## A search of crystals that contain indium for a given minimum direct gap

Which of 9 crystals that contain indium has a minimum direct gap of 1.5 eV, within 0.1 eV? The minimum direct gap is calculated with r2SCAN+rVV10 in VASP, one candidate at a time. Before these calculations, the structures had been relaxed with PBE.

The table lists the mean atomic mass of each candidate, which is already known:

| candidate | structure | mean atomic mass (u) |
|---|---|---|
| Al8GaInSb10 | Cm | 81 |
| Cs2InAuBr6 | Pmn2_1 | 106 |
| Al3InP4 | Amm2 | 40 |
| In6AsP5 | P3m1 | 77 |
| Al8GaInAs10 | Cm | 57 |
| AlIn3P4 | Cm | 62 |
| Al8GaInP10 | Cm | 36 |
| Y2ScInN4 | C2/m | 49 |
| AlInO3 | R3m | 38 |

We rely on a trend seen in crystals that contain indium. There, the minimum direct gap is mostly smaller when the mean atomic mass is higher. The trend applies only to crystals that contain indium.

1. We start with Al8GaInAs10, which gives 1.7 eV.
2. The result is above the target, so we pick a crystal with a higher mean atomic mass. This is AlIn3P4, with 62 u. It yields 1.4 eV.

Its result lies within the tolerance of the target value, 1.5 eV. This crystal is the one sought.